## Target band gap within a set of crystals that contain arsenic

Which of 12 crystals that contain arsenic has a band gap of 2.091 eV, within 0.070 eV? We calculate the band gap for one candidate at a time, with HSE06@PBE in GPAW 26.7.0. The crystal structures were relaxed beforehand with PBE.

The mean atomic mass is available for all candidates:

```
candidate,structure,mean atomic mass (u)
Al2GaAsN2,P2_1,37.77
Al3AsP2,Cc,36.30
CsAsH2O4,P2_1/m,34.23
Al4BiAs3,P-4m2,67.71
Al3Sb2As,I-4m2,66.56
Y2Mg3As4,P-43m,61.16
Cs7K5In2As6,Pm,90.25
Al3In3As2P4,Cm,58.26
CsBa2AsCl2,P-6m2,92.23
Al6Ga2As7P,Cm,53.55
Tl3AsS3,R3m,112.03
Al2Ga2Sb3As,Amm2,79.20
```

Earlier results for crystals that contain arsenic show that those with a higher mean atomic mass mostly have a smaller band gap. This guides the choice.

1. Run 1, Al2GaAsN2: 2.887 eV.
2. Since the value is too high, we pick Al6Ga2As7P, whose mean atomic mass is higher at 53.55 u. The result is 2.132 eV.

That matches the target of 2.091 eV, so this crystal is the one sought. The search ends after two runs.